On the pressure required for a given volume per atom of Cs2O (R-3m)

For Cs2O (R-3m), the pressure is sought at which the volume per atom comes to 32.51 Å³, within 0.20 Å³. Each run is a calculation with PBE+D3 in CP2K. The set of settings at which calculations were possible is limited to 0, 0.5, 1 and 1.5 GPa.

The starting point is 0 GPa, for which the calculation returns 35.32 Å³.

The search has so far produced a value that is too high. As pressure lowers the volume per atom, the next run is made at 1 GPa, which returns 32.42 Å³. With this result inside the tolerance, the search is complete after two runs.